The task is to find which of 12 indium-doped crystals has a change in volume per atom of 2.5 %, within 0.2 %. Single-candidate runs with PBE in VASP are used. Table: distance to the site's neighbours of the candidates, from earlier calculations.

```
candidate  crystal structure                                                                 defect  mean distance to neighbours (Å)
Zn3CdO4                P-4m2                                             In-doped, cell of 32 atoms                           2.1231
SiGeSn                  P3m1                                             In-doped, cell of 24 atoms                           2.7255
Sr2TlAsI2              P-6m2  In-doped, +0.75% biaxial strain in the (0001) plane, cell of 24 atoms                           3.5362
SnSiO4                C222_1                                             In-doped, cell of 24 atoms                           2.0562
Sc2GaN3                P-3m1                                             In-doped, cell of 24 atoms                           2.2988
SiC                   P6_3mc                                             In-doped, cell of 32 atoms                           2.1321
AlGa3Sb4               P-43m                                             In-doped, cell of 32 atoms                           2.8305
Ba2ZrSnO6              Fm-3m                                             In-doped, cell of 40 atoms                           2.1665
HfGeO4                  Cmmm                                             In-doped, cell of 24 atoms                           2.1795
TiIrO4                  Cmmm                                             In-doped, cell of 24 atoms                           2.1417
Cd2HgSeS2               P3m1                                             In-doped, cell of 24 atoms                           2.6189
AuPtSn2                P-3m1                                             In-doped, cell of 36 atoms                           2.8561
```

In earlier results for indium-doped crystals, distance to the site's neighbours and change in volume per atom mostly move in opposite directions, with a larger distance to the site's neighbours corresponding to a smaller change in volume per atom. Candidates are chosen accordingly.

1. First, In-doped Ba2ZrSnO6 is calculated, giving 0.8 %.
2. The value is below the target. The next candidate, In-doped SnSiO4, has a smaller distance to the site's neighbours (2.0562 Å) and gives 6.2 %.
3. By a linear estimate, the target corresponds to a distance to the site's neighbours of roughly 2.1318 Å. Of those left, In-doped SiC, at 2.1321 Å, is the closest and yields 3.2 %.
4. Too high. Moving to a larger distance to the site's neighbours, In-doped TiIrO4 (2.1417 Å) is calculated next and gives 2.4 %.

This meets the target within the tolerance, and the search among the crystals ends here.